Matching a required transverse speed of sound within a set of crystals of space group Cmmm

Which of 13 crystals of space group Cmmm reaches a transverse speed of sound of 3.66 km/s within 0.10 km/s? I address this with PET-MAD-S 1.6 calculations in UPET, one candidate after another.

The table gives the volume per atom of every candidate, as obtained in earlier calculations.

```
candidate	volume per atom (Å³)
Nb4CN3	10.99
WSiGe	14.20
Al7Ag	15.98
YSc4GaN6	11.68
WMo	15.89
V5Si	13.16
CrW2O9	14.18
La3Pb7	30.95
NbW	16.92
Cd6Te5Se	27.41
Al7Ru	14.86
VInS2O2	15.19
TiTaMo4	16.19
```

In earlier results for crystals of space group Cmmm, candidates with a larger volume per atom mostly showed a lower transverse speed of sound. I choose the next candidate accordingly.

Al7Ag is calculated first and gives 3.28 km/s. The result falls short of the target. I therefore choose CrW2O9, whose volume per atom is smaller at 14.18 Å³, and obtain 4.51 km/s. A straight line through the last two results puts the target at a volume per atom of about 15.42 Å³. Of the remaining candidates, VInS2O2 (15.19 Å³) comes closest and gives 3.10 km/s. With the result below the target, I move to WSiGe, whose volume per atom of 14.20 Å³ is smaller. The calculation gives 3.71 km/s. This crystal is the one sought, as its value is close enough to 3.66 km/s to meet the tolerance.